A series of PBE calculations with GPAW was used to identify the strain along [001] under uniaxial stress at which the mean nearest-neighbour distance of SiGe3 (P-4m2) comes to 2.452 Å, within 0.001 Å. Calculations are available only at the following settings: -1, 0, +1 and +2 %.

The first run, at +1 %, gives 2.456 Å. It is known that stretching a crystal usually moves its atoms apart. As the value so far was too high, the search moved to -1 %, where the result was 2.449 Å. From a linear estimate based on the last two runs, the target should be reached near -0.1 %. The run at 0 %, the nearest available setting, gives 2.452 Å. With the target of 2.452 Å reproduced within the tolerance, the search is complete.